The question here is which pressure brings the lattice parameter c of SrZrSnPbO6 (P4/mmm) to 16.14 Å, within 0.01 Å. I ran PBEsol in VASP to find it. The available runs cover 0, 2.5, 5 and 7.5 GPa and nothing in between.

Starting at 2.5 GPa, I obtain 16.28 Å.

At this point the value was too high, and it is known that pressure usually shortens the lattice parameters. Following that, I tried 7.5 GPa, which gave 16.14 Å.

This result meets the target within the tolerance, and two runs were enough.